**Finding the thickness of a film with (11-20) faces that gives ZrMoN2 (P-6m2) a chosen work function**

The question: at which thickness of a film with (11-20) faces does the work function of ZrMoN2 (P-6m2) reach 3.47 eV, within 0.01 eV? Calculations with LDA in SIESTA answer it. The geometries come from an earlier relaxation with PBEsol. Runs are available only at 4.4, 5.9, 7.4 and 8.8 Å.

At 7.4 Å, the first run yields 3.58 eV.

We are above the target. To learn the direction, a second run is needed. At 5.9 Å it gives 3.52 eV.

Right direction, not yet far enough. The run at 4.4 Å yields 3.46 eV.

This falls within the tolerance. No further runs are needed.